The goal is to find which of 12 crystals that contain nitrogen has a minimum direct gap of 2.3 eV, within 0.1 eV. The minimum direct gap is calculated with G0W0@PBE in VASP, one candidate at a time. The structures used here come from an earlier relaxation with PBEsol. The table below shows the known mean atomic mass of each candidate.

<table>
<tr><th>candidate</th><th>structure</th><th>mean atomic mass (u)</th></tr>
<tr><td>AlBN2</td><td>P-4m2</td><td>16.45</td></tr>
<tr><td>AlGa5N6</td><td>P3m1</td><td>38.30</td></tr>
<tr><td>ScB3N4</td><td>P-43m</td><td>16.68</td></tr>
<tr><td>YScAlN3</td><td>P3m1</td><td>33.81</td></tr>
<tr><td>GaInN2</td><td>R-3m</td><td>53.14</td></tr>
<tr><td>Al2GaN3</td><td>I-4m2</td><td>27.62</td></tr>
<tr><td>ScB2N3</td><td>P3m1</td><td>18.10</td></tr>
<tr><td>SiGeN2O</td><td>Cc</td><td>28.95</td></tr>
<tr><td>ZrZnAl2N4</td><td>Pm</td><td>33.32</td></tr>
<tr><td>ScInN2</td><td>P-4m2</td><td>46.95</td></tr>
<tr><td>MgBe2N2</td><td>P-3m1</td><td>14.07</td></tr>
<tr><td>YAlGaN3</td><td>Cm</td><td>37.94</td></tr>
</table>

The choice of candidate follows earlier results. For crystals that contain nitrogen, the minimum direct gap mostly falls as the mean atomic mass rises.

For the first run, I chose ScB3N4. Its calculated minimum direct gap is 4.6 eV. This result is too high. So the next candidate should have a higher mean atomic mass. I chose YScAlN3, with a mean atomic mass of 33.81 u. It gives 2.3 eV. The target of 2.3 eV is met within the tolerance. The search over crystals took two runs.